**A search among crystals of four elements for a given formation energy**

We searched among 15 crystals of four elements for one with a formation energy of -0.708 eV/atom, within 0.100 eV/atom, calculating the formation energy with PBE in CP2K for one candidate at a time.

For all candidates, the mean atomic mass is available in advance and is summarized below.

| candidate | mean atomic mass (u) |
|---|---|
| Sr2TaRuO6 (C2/m) | 55.33 |
| In3SbAsP (Imm2) | 95.35 |
| AgIrWMo (Pmm2) | 144.97 |
| PtRuSiGe (Pm) | 99.22 |
| GaIn3AsP3 (Amm2) | 72.75 |
| Si2GeSn3N8 (Pm) | 42.64 |
| TiCd2SiO6 (P4/mmm) | 39.68 |
| NiPdBiSb (P3m1) | 123.96 |
| Ga5Sb2As2P (Imm2) | 77.30 |
| CdHgTeSe (P3m1) | 129.89 |
| Sc3Zn2InO8 (Cm) | 36.32 |
| BaMgTi2O6 (R3m) | 35.34 |
| Zn6Te2SeS3 (P3m1) | 68.55 |
| AlGa3Sb3As (P3m1) | 84.54 |
| TaNbB2O8 (I-4m2) | 35.29 |

The choice of candidates was guided by earlier results for crystals of four elements, in which a higher mean atomic mass mostly goes together with a higher formation energy. The search started with BaMgTi2O6, whose formation energy comes out as -2.846 eV/atom. As the value lies below the target, the search continued with PtRuSiGe, which has a higher mean atomic mass of 99.22 u and gives -0.497 eV/atom. A straight line through the last two results puts the target at a mean atomic mass of about 93.48 u. Of the candidates left, In3SbAsP comes nearest, with 95.35 u. It gives -0.173 eV/atom. Contrary to the rule of thumb, the result for In3SbAsP moved away from the target, indicating that the mean atomic mass is not the sole factor, and the search continued with the remaining candidates. As the value lies above the target, the search continued with GaIn3AsP3, which has a lower mean atomic mass of 72.75 u and gives -0.294 eV/atom. This is above the target, so we turned to a crystal with a lower mean atomic mass, namely Sr2TaRuO6 (55.33 u), which gives -2.526 eV/atom. A straight line through the last two results puts the target at a mean atomic mass of about 69.52 u. Of those left, Zn6Te2SeS3 comes nearest (68.55 u), and it gives -0.641 eV/atom. The crystal thus meets the target of -0.708 eV/atom within the tolerance and is the one the search was aimed at.